**Search over strain along [001] under uniaxial stress for a target mean nearest-neighbour distance in ScRu (CsCl type)**

This entry records the search for the strain along [001] under uniaxial stress at which the mean nearest-neighbour distance of ScRu (CsCl type) reaches 2.7750 Å, within 0.0008 Å. Each run is a MACE-MPA-0 calculation performed in MACE. Calculations are available only at the following settings: -3.6, -2.4, -1.2 and 0 %.

The first run, at 0 %, gives 2.7859 Å. So far the result is too high. It is known that stretching a crystal usually moves its atoms apart. The search therefore moves to -1.2 %, which yields 2.7800 Å. A straight line through the last two runs reaches the target at about -2.2 %. The nearest available setting is -2.4 %, which gives 2.7745 Å. The deviation from the target is within the tolerance, and the search stops here.